The question here is which of 16 crystals that contain palladium has a mean nearest-neighbour distance of 2.712 Å, within 0.020 Å. We calculate the mean nearest-neighbour distance for one candidate at a time, using MACE-MPA-0 in MACE. Below are the candidates together with their known mean atomic mass.

<table>
<tr><th>candidate</th><th>structure</th><th>mean atomic mass (u)</th></tr>
<tr><td>PdPt3TeSe3</td><td>Pm</td><td>132.02</td></tr>
<tr><td>CoPd</td><td>P3m1</td><td>82.68</td></tr>
<tr><td>Pd2SiGe</td><td>Pmc2_1</td><td>78.39</td></tr>
<tr><td>PdSeS</td><td>P2_13</td><td>72.48</td></tr>
<tr><td>Fe3NiPdPt</td><td>Amm2</td><td>87.95</td></tr>
<tr><td>MnFeNi2PdPt3</td><td>Amm2</td><td>114.98</td></tr>
<tr><td>Pd3Rh3Bi5Sb</td><td>Cm</td><td>149.55</td></tr>
<tr><td>Co2PdPtGe4</td><td>Pm</td><td>88.74</td></tr>
<tr><td>Ni4Pd4Si5Ge3</td><td>Pm</td><td>63.67</td></tr>
<tr><td>Co3Pd2RuSi3</td><td>Amm2</td><td>63.88</td></tr>
<tr><td>Fe3Pd</td><td>Immm</td><td>68.49</td></tr>
<tr><td>Ag2PdSn</td><td>F-43m</td><td>110.22</td></tr>
<tr><td>Ag2Au4Pd3Sb3</td><td>P3m1</td><td>140.68</td></tr>
<tr><td>NiPdSi2</td><td>Pmn2_1</td><td>55.32</td></tr>
<tr><td>K2PdH4</td><td>I4/mmm</td><td>26.95</td></tr>
<tr><td>PdPt5Si5Ge</td><td>Pmm2</td><td>107.91</td></tr>
</table>

To choose among the candidates, we relied on a trend seen in earlier results for crystals that contain palladium: a higher mean atomic mass mostly comes with a larger mean nearest-neighbour distance.

The first candidate is Pd3Rh3Bi5Sb, and its mean nearest-neighbour distance comes out as 2.767 Å. Since the value is too high, the next choice is PdPt3TeSe3, with a lower mean atomic mass of 132.02 u. Its result is 2.488 Å. The next candidate is chosen with a straight line through the last two results, which meets the target at a mean atomic mass of about 146.09 u. This is closest to Ag2Au4Pd3Sb3 (140.68 u), which gives 2.711 Å. The result for Ag2Au4Pd3Sb3 is 2.711 Å, close enough to 2.712 Å. That ends the search after three runs.